Finding a target electron affinity among films with (001) faces

Among 10 films with (001) faces, we look for an electron affinity of 1.16 eV, within 0.10 eV. Calculations with PBEsol in Quantum ESPRESSO test the candidates one after another.

The band gap of every candidate is known from earlier calculations. Here they are.

| candidate | crystal structure | film | band gap (eV) |
|---|---|---|---|
| Ta3N5(001) | Cmcm | 15.4 Å | 1.178 |
| LiNbO3(001) | C2/c | 14.7 Å | 2.759 |
| BiS2(001) | C2/m | 22.0 Å | 0.983 |
| Sc2InN3(001) | Immm | 19.2 Å | 0.440 |
| C(001) | Ia-3 | 4.5 Å, H-capped | 2.794 |
| Sr2TiO4(001) | I4/mmm | 6.3 Å | 1.939 |
| BeO(001) | P4_2/mnm | 8.1 Å | 5.459 |
| SnS2(001) | Fd-3m | 10.3 Å | 0.857 |
| SrCaSi(001) | Pnma | 18.0 Å | 0.306 |
| GaInO3(001) | C2/m | 5.9 Å | 0.805 |

The choice is guided by earlier results. In films with (001) faces, a larger band gap mostly comes with a smaller electron affinity. The first candidate is SrCaSi(001). Its electron affinity comes out at 2.21 eV. Above target, so the search turns to a larger band gap. Ta3N5(001) has 1.178 eV and gives 3.59 eV. Ta3N5(001) did not follow the trend. Its result lies further from the target. Clearly band gap is only part of the picture. The search goes on. Since the result exceeds the target, the next candidate is C(001), with a larger band gap of 2.794 eV. Its result is 1.13 eV. The result matches 1.16 eV within the tolerance. The search among the crystals stops here.